We sought the pressure at which the mean nearest-neighbour distance of Sc2TiInO6 (R3) reached 2.039 Å to within 0.001 Å, using r2SCAN calculations in VASP. The search was limited to the settings for which runs were possible, namely 0, 2, 4 and 6 GPa.

The search began at 0 GPa, with a result of 2.055 Å. 2 GPa came next and gave 2.048 Å. It was chosen because the value had been too high and pressure usually brings the atoms closer together. From a straight line through the last two points, the target lay at about 4.6 GPa. The run at 4 GPa, the nearest setting, gave 2.041 Å. The previous step fell short, so 6 GPa, further along, came next. It gave 2.035 Å. No setting met the tolerance. The target of 2.039 Å lay between the results for 4 GPa and 6 GPa, which are neighbouring settings, but neither was close enough. The closest was 4 GPa, at 2.041 Å, and a straight line between the two results reached the target at about 4.7 GPa.